**Finding the pressure that gives InNi2 (P6_3/mmc) a wanted mean nearest-neighbour distance**

This entry determines, by PBEsol calculations in VASP, the pressure at which InNi2 (P6_3/mmc) attains a mean nearest-neighbour distance of 2.4862 Å within 0.0020 Å. Calculations can be done at 0, 2, 4, 6 and 8 GPa and at no other settings.

I start at 4 GPa and obtain 2.4763 Å. I next try 0 GPa, because the current value is too low and pressure usually brings the atoms closer together. The run gives 2.4961 Å. On a straight line through the last two runs the target lies at about 2.0 GPa, so I go to 2 GPa, the nearest setting on offer. It gives 2.4859 Å. This meets the target of 2.4862 Å within the tolerance, so no further run is needed.

For reference, here are all the runs described so far, in the order they were made.

| pressure (GPa) | mean nearest-neighbour distance (Å) |
|---|---|
| 4 | 2.4763 |
| 0 | 2.4961 |
| 2 | 2.4859 |